Of 11 crystals that contain aluminium, I want the one whose band gap is 0.603 eV, within 0.100 eV. Calculations with revPBE in GPAW 26.7.0 are done for one candidate at a time. Before these calculations, all structures were relaxed with r2SCAN. Each candidate's mean atomic mass is already available and appears in the table below.

```
candidate       structure  mean atomic mass (u)
AlCuO2               R-3m                  30.6
AlIn2Sb3             Imm2                 103.7
AlIn2P3              Imm2                  58.3
Al3AsSe3              R3m                  56.1
Al8In2Sb2As3P5         Cm                  53.4
Sr4AlGa3Si4H4        P3m1                  43.9
Al2GaBi3             Imm2                 125.1
Al5SbAs3P              Cm                  51.2
SrAlSiH              P3m1                  35.9
Al2BN3               P3m1                  17.8
LaTa2AlO8              Cm                  54.6
```

For crystals that contain aluminium, earlier results suggest that a higher mean atomic mass mostly goes with a smaller band gap, and the choice of candidates follows this.

The first candidate is Al2GaBi3, and its band gap comes out as 0.000 eV.

Since the value is too low, a lower mean atomic mass is needed. AlIn2Sb3 has 103.7 u and gives 0.275 eV.

That is too low, so the next candidate should have a lower mean atomic mass: Al3AsSe3, with 56.1 u. It gives 0.000 eV.

Al3AsSe3 does not follow the rule of thumb: its result moved away from the target. So mean atomic mass is not the whole story. The search goes on. Since the value is too low, a lower mean atomic mass is needed. Sr4AlGa3Si4H4 has 43.9 u and gives 0.521 eV.

The search is complete after four runs, since this crystal is the one that was looked for.